We look for the biaxial strain in the (010) plane that brings the mean nearest-neighbour distance of Co3NiSi8 (Cmmm) to 2.3186 Å, allowing a tolerance of 0.0009 Å. The calculations use PBE in VASP 6.6.1. Calculations are available only at -1.6, -0.8, 0, +0.8 and +1.6 %, so the answer has to be one of these settings.

We begin at 0 % and obtain 2.3133 Å. At present the result is too low. We know that stretching a crystal usually moves its atoms apart, and this points towards +1.6 %. That setting gives 2.3234 Å.

A straight line through the last two runs reaches the target at about +0.84 %. The nearest available setting is +0.8 %, which gives 2.3180 Å. This is within the tolerance, so the search ends here.